For Si5SnN8 (Pm), the share of Si replaced by Ge is sought at which the band gap equals 4.196 eV to within 0.070 eV. The runs use HSEsol+SOC in the unnamed plane-wave code. Calculations can be done at 0, 40, 60, 80 and 100 % and at no other setting.

The first run, at 100 %, gives 3.237 eV. A value that is too low at the outermost setting leaves a single direction open. The search therefore continues with 80 % and obtains 3.559 eV. A linear estimate from the last two runs puts the target at about 40 %. The nearest available setting, 40 %, gives 4.208 eV. The result lies close enough to 4.196 eV, so the search stops after three runs.